## Worked exercise: screening crystals of four elements for a given effective hole mass

The exercise asked which of 13 crystals of four elements had an effective hole mass of 0.72 mₑ, within 0.02 mₑ. The effective hole mass was calculated with GLLB-SC in GPAW, one candidate at a time. We took the crystal structures as previously relaxed with PBE+D3(BJ).

The table below lists the band gap of each candidate, taken from earlier calculations.

```json
[
  {"candidate": "ZrHfSn2S8", "structure": "P3m1", "band gap (eV)": 1.962},
  {"candidate": "Zr3SnSe7S", "structure": "P3m1", "band gap (eV)": 0.842},
  {"candidate": "Bi2Sb2Te5Se", "structure": "Pm", "band gap (eV)": 0.478},
  {"candidate": "PtSn2Se4S2", "structure": "Cm", "band gap (eV)": 0.530},
  {"candidate": "Mo2TeSeS2", "structure": "Cm", "band gap (eV)": 0.856},
  {"candidate": "ZrTiSn2S8", "structure": "P2", "band gap (eV)": 0.944},
  {"candidate": "ZrHfSe2S2", "structure": "P3m1", "band gap (eV)": 1.197},
  {"candidate": "GaIn3Se3S", "structure": "P3m1", "band gap (eV)": 1.073},
  {"candidate": "ZrHf2TiS8", "structure": "P2/m", "band gap (eV)": 1.016},
  {"candidate": "ScBiTeSe2", "structure": "R3m", "band gap (eV)": 2.046},
  {"candidate": "GaInSeS", "structure": "P3m1", "band gap (eV)": 1.446},
  {"candidate": "Zr2TiSe3S3", "structure": "R3", "band gap (eV)": 0.614},
  {"candidate": "Hf3TeSe2S3", "structure": "P31m", "band gap (eV)": 0.798}
]
```

The choice was guided by earlier results for crystals of four elements: among them, a larger band gap mostly came with a larger effective hole mass.

For the first candidate, Zr2TiSe3S3, the calculation gave 0.30 mₑ. The value lay below the target, so the search moved to a larger band gap. For ZrHfSe2S2, with 1.197 eV, the calculation gave 0.40 mₑ. Since the value was below the target, the search moved to a larger band gap with ScBiTeSe2, at 2.046 eV, which gave 0.72 mₑ. The value was close enough to 0.72 mₑ, and the search stopped with this crystal.